## The effective hole mass of crystals of three elements: a search for a set value

Which of 16 crystals of three elements has an effective hole mass of 0.48 mₑ, within 0.05 mₑ? We calculate the effective hole mass for one candidate at a time, with WC in ABINIT 10.8.3. The atomic positions and cells had been relaxed with PBEsol before these runs. Below is the band gap of each candidate, as found in earlier calculations.

```json
[
  {"candidate": "Zr2SN2", "structure": "P-3m1", "band gap (eV)": 0.54},
  {"candidate": "Mg3AsH3", "structure": "Pm-3m", "band gap (eV)": 1.90},
  {"candidate": "Mg3H3N", "structure": "Pm-3m", "band gap (eV)": 3.15},
  {"candidate": "BaLiAs", "structure": "P-6m2", "band gap (eV)": 0.49},
  {"candidate": "Al4AsP3", "structure": "P3m1", "band gap (eV)": 1.56},
  {"candidate": "MgSiN2", "structure": "I-42d", "band gap (eV)": 3.40},
  {"candidate": "CdZnS2", "structure": "P-4m2", "band gap (eV)": 1.33},
  {"candidate": "AlBP2", "structure": "P3m1", "band gap (eV)": 0.30},
  {"candidate": "ZnCdTe2", "structure": "P-4m2", "band gap (eV)": 0.80},
  {"candidate": "ZnCdSe2", "structure": "P-4m2", "band gap (eV)": 0.68},
  {"candidate": "LiPbBr3", "structure": "cubic perovskite", "band gap (eV)": 1.36},
  {"candidate": "CsPbBr3", "structure": "cubic perovskite", "band gap (eV)": 1.44},
  {"candidate": "Al3Sb2As", "structure": "P3m1", "band gap (eV)": 0.36},
  {"candidate": "Mg3SbH3", "structure": "Pm-3m", "band gap (eV)": 1.39},
  {"candidate": "LuYO3", "structure": "P3m1", "band gap (eV)": 4.18},
  {"candidate": "ScAlN2", "structure": "R-3m", "band gap (eV)": 0.70}
]
```

The band gap helps us here. In earlier results for crystals of three elements, crystals with a larger band gap mostly also had a larger effective hole mass.

1. The search begins with Zr2SN2, which gives 0.42 mₑ.
2. Too low. We need a larger band gap, so we take ScAlN2 (0.70 eV). It gives 0.48 mₑ.

It is within the tolerance, so the search ends with this crystal.